Among 12 point defects in crystals that contain oxygen, the one with a change in volume per atom of -4.93 %, within 0.30 %, is sought. The change in volume per atom is calculated for one candidate at a time with PBE in GPAW 26.7.0. The distance to the site's neighbours of each candidate, known from earlier calculations, is listed in the following table.

| candidate | crystal structure | defect | mean distance to neighbours (Å) |
|---|---|---|---|
| KAs4ClO6 | P6/mmm | Ge-doped, cell of 36 atoms | 1.856 |
| Ba2TiNbO6 | P4/mmm | 8.33% Cl | 2.464 |
| HfGeSn2O8 | Immm | Al-doped, cell of 24 atoms | 1.982 |
| GeO2 | P4_12_12 | B-doped, cell of 24 atoms | 1.472 |
| LaScAlBiO6 | R3 | Sn-doped, cell of 40 atoms | 2.077 |
| GeSnO4 | I4_1md | 25% Sb | 2.042 |
| Na5AuSO2 | P4/mmm | Ag-doped, cell of 36 atoms | 2.029 |
| Ti2O3 | R-3c | 25% Zr | 2.144 |
| NaTi2O3 | P-3m1 | 8.33% F | 2.321 |
| CdSnO3 | R32 | Al-doped, cell of 30 atoms | 1.980 |
| Mg5Zn3O8 | C2/m | Al-doped, cell of 32 atoms | 1.984 |
| HfGeO4 | P6_3mc | Bi-doped, cell of 36 atoms | 2.090 |

Earlier results for point defects in crystals that contain oxygen show that those with a larger distance to the site's neighbours mostly have a larger change in volume per atom. This was used to guide the choice of candidates.

Starting with Al-doped Mg5Zn3O8, a value of 1.02 % is obtained.

As the value exceeds the target, a candidate with a smaller distance to the site's neighbours is chosen, namely B-doped GeO2 (1.472 Å), which yields -5.05 %.

This crystal is thus the one sought, and no further candidates were calculated. In total, two runs were made.